### Setting the volume per atom of FeSe (NiAs type) by varying the biaxial strain in the (0001) plane

We search for the biaxial strain in the (0001) plane that sets the volume per atom of FeSe (NiAs type) to 16.278 Å³ within 0.030 Å³. Each run uses PBE in VASP. Calculations are available only at -1.5, -0.75, 0, +0.75 and +1.5 %.

The first run, at 0 %, gives 15.917 Å³. The current result is too low. It is known that stretching a crystal usually gives it more volume. This points to +0.75 %, which yields 16.090 Å³. A linear estimate from the last two runs points to about +1.57 %. We run the closest available setting, +1.5 %. This yields 16.273 Å³. With this result inside the tolerance, the search stops.